At which share of Ca replaced by Cd does the band gap of RbCaCl3 (cubic perovskite) reach 2.223 eV, within 0.200 eV? Calculations with RPBE in SIESTA 5.4.2 answer this. The crystal structures were relaxed beforehand with LDA. The choice of setting is restricted to 0, 25, 50, 75 and 100 %.

A first run at 75 % yields 3.190 eV. Since the result is too high and the direction is not yet known, a second run at 25 % follows, giving 4.887 eV. Turning to the other side, a run at 100 % gives 2.175 eV. The result is within the tolerance, so the search stops here, after three runs. Exactly 2.223 eV lies at about 98.8 %, by interpolation between runs.

Below, the same runs appear in the order in which they were carried out.

```
share replaced (%)  band gap (eV)
75                          3.190
25                          4.887
100                         2.175
```